## The band gap across crystals of space group R-3: looking for a given value

Which of 10 crystals of space group R-3 has a band gap of 3.96 eV, within 0.20 eV? To find out, I calculated the band gap for one candidate at a time. I used PBE in GPAW 26.7.0 with local orbitals. These calculations start from structures that had already been relaxed with PBEsol. The following table gives the mean atomic mass of each candidate, which is already known.

\begin{tabular}{lr}
\hline
candidate & mean atomic mass (u) \\
\hline
TiZnO3 & 32.2 \\
CaZnC2O6 & 22.5 \\
Al2O3 & 20.4 \\
MgTiBi2O6 & 58.6 \\
Sn & 118.7 \\
Ge & 72.6 \\
C & 12.0 \\
CaMgC2O6 & 18.4 \\
NaLiN2O6 & 15.4 \\
CaCdC2O6 & 27.3 \\
\hline
\end{tabular}

The choice of candidate follows earlier results. For crystals of space group R-3, the band gap mostly falls as the mean atomic mass rises.

The first crystal to be calculated is Al2O3. It gives 5.82 eV.

Since the value is too high, the search moves to a higher mean atomic mass. The next candidate is MgTiBi2O6, with 58.6 u. It gives 2.43 eV.

From the last two results, a straight line points to a mean atomic mass near 41.4 u. Among those left, TiZnO3 has the closest value, 32.2 u. The calculation gives 3.04 eV.

The last result is below the target. So I looked for a lower mean atomic mass. CaZnC2O6 has a mean atomic mass of 22.5 u and gives 4.05 eV.

The result lies within the tolerance. This crystal is the answer, found after four runs.